Among 12 crystals that contain tellurium, we look for an effective hole mass of 0.15 mₑ within 0.02 mₑ. Candidates are run one after another, with PBEsol in VASP.

Here is the minimum direct gap of each candidate, taken from earlier calculations.

```
candidate	minimum direct gap (eV)
Mg2Cd2Te3Se (C2)	1.4
InCu2BTe4 (I-4)	0.8
MgZnCd2Te4 (Amm2)	1.0
Sr2TeSeO6 (Pm)	2.7
Zn3Cd2Te4Se (R3m)	0.5
Cd2TeSe (P-4m2)	0.4
Mg2Zn2Te3S (Cm)	1.1
MgZn2Te2Se (I-4m2)	1.4
Zn3CdTe4 (P6_3mc)	1.1
Mg3PbTe2Se2 (Cm)	2.1
Mg2Cd3TeS4 (I-4m2)	1.0
MgZn4Te5 (I-4m2)	1.3
```

For crystals that contain tellurium, those with a larger minimum direct gap mostly have a larger effective hole mass. We use this to choose the next candidate.

1. The search begins with MgZnCd2Te4. The result is 0.20 mₑ.
2. This is too high, so we pick a crystal with a smaller minimum direct gap: InCu2BTe4, at 0.8 eV. It gives 0.15 mₑ.

That is the crystal we were after. The search ends.